# A search through crystals of space group P4mm for a given density

Which of 13 crystals of space group P4mm has a density of 16.0 g/cm³, within 0.5 g/cm³? To find out, the density is calculated with PET-MAD-S 1.6 in UPET 0.3.1, one candidate at a time.

For every candidate, the mean atomic mass is known in advance and given in the following table.

```json
[
  {"candidate": "NbPtIrRu", "mean atomic mass (u)": 145.32},
  {"candidate": "Ba2BrClF2", "mean atomic mass (u)": 71.34},
  {"candidate": "CdSn2Pb2Te5", "mean atomic mass (u)": 140.22},
  {"candidate": "NaLiFe2P2", "mean atomic mass (u)": 33.93},
  {"candidate": "HfTiCu2Si4", "mean atomic mass (u)": 58.22},
  {"candidate": "CsTi2PC", "mean atomic mass (u)": 54.33},
  {"candidate": "TaNbRu2", "mean atomic mass (u)": 119.00},
  {"candidate": "SnPbBr2F2", "mean atomic mass (u)": 87.29},
  {"candidate": "NiPdSi2", "mean atomic mass (u)": 55.32},
  {"candidate": "NaSr2SiBr", "mean atomic mass (u)": 61.24},
  {"candidate": "Cu2Hg3Pt3", "mean atomic mass (u)": 164.26},
  {"candidate": "LiZnAl", "mean atomic mass (u)": 33.10},
  {"candidate": "YSc4GaN6", "mean atomic mass (u)": 35.21}
]
```

Among crystals of space group P4mm, the mean atomic mass and the density tend to rise together in earlier results, so a higher mean atomic mass points to a higher density. This helps decide where to look.

For Ba2BrClF2, the first crystal tried, the result is 4.8 g/cm³. Since the value is below the target, the search moves to a crystal with a higher mean atomic mass, namely Cu2Hg3Pt3 (164.26 u), which gives 16.3 g/cm³. The result sits close enough to the target to settle the matter, and the search ends with this crystal after two runs.